The question was which biaxial strain in its plane gave Sb4Te3Se3 (single layer) an electron affinity of 4.91 eV, within 0.04 eV. It was answered with calculations using PBEsol in GPAW. The crystal structures had been relaxed with PBE before these calculations. The set of settings at which runs could be made was restricted to -3, -1.5, 0, +1.5 and +3 %.

At -3 %, the first run gave 4.56 eV. A value that was too low came from the first run, which had used the setting at the end of the range. The search therefore continued with 0 % on the only side left, and this run gave 4.92 eV. With the result within the tolerance around the target of 4.91 eV, the search was complete after two runs.